This section concerns the share of N replaced by C needed for the density of states near the Fermi level of NbMoN2 (Pmm2) to reach 0.25 states/eV per atom, within a tolerance of 0.01 states/eV per atom. I ran PBE calculations in CP2K 2026.2 at successive settings. Before these calculations, I had relaxed all structures with PBEsol. Calculations can be carried out only at the following settings: 0, 6.25, 12.5 and 25 %.

The first run, at 0 %, gave 0.39 states/eV per atom. Starting from an extreme setting gave a value that was too high. With every remaining setting on one side, 12.5 % was tried next, and the result was 0.32 states/eV per atom. The last two runs, joined by a straight line, point to about 25.0 %. At 25 %, the closest available setting, I obtained 0.25 states/eV per atom. With this value inside the tolerance, I stopped the search after three runs in total.

The runs discussed so far are summarised below, in the order in which I made them.

```
share replaced (%),DOS within 0.4 eV of the Fermi level (states/eV per atom)
0,0.39
12.5,0.32
25,0.25
```